MgSe (rock salt): the share of Se replaced by Te that gives a mean nearest-neighbour distance of 2.972 Å within 0.010 Å is sought. Each run uses PBEsol in SIESTA. Only 0, 25, 50, 75 and 100 % are open for calculation.

The first calculation, at 75 %, returns 2.921 Å. Too low, and the direction is not yet known. Second run at 50 %: 2.861 Å. Drawing a line through the last two results gives about 96 %. At 100 % the result is 2.970 Å. This result is close enough to 2.972 Å, and the search ends.